Step by step: choosing the biaxial strain in its plane for a wanted mean nearest-neighbour distance in Ge2TeSe (single layer)

Using LDA in GPAW 26.7.0, we will search for the biaxial strain in its plane at which the mean nearest-neighbour distance of Ge2TeSe (single layer) comes to 2.6047 Å, allowing a deviation of 0.0005 Å. For this question, the allowed settings are 0, +1.5, +3 and +6 %. A run at any other setting is not possible.

Our first try is at 0 %, and it gives 2.6148 Å. Because we started at an extreme setting and the result was too high, there is only one direction left to go. Next comes +3 %, which gives 2.6102 Å. Next, we draw a straight line through the last two points. It meets the target near +6.6 %, so we run at +6 %, the closest setting, and get 2.6045 Å. That is within the tolerance, so +6 % is the answer, with 2.6045 Å after three runs.

The table below lists every run described above, in the order in which it was made.

```
strain (%)  mean nearest-neighbour distance (Å)
0                                        2.6148
3                                        2.6102
6                                        2.6045
```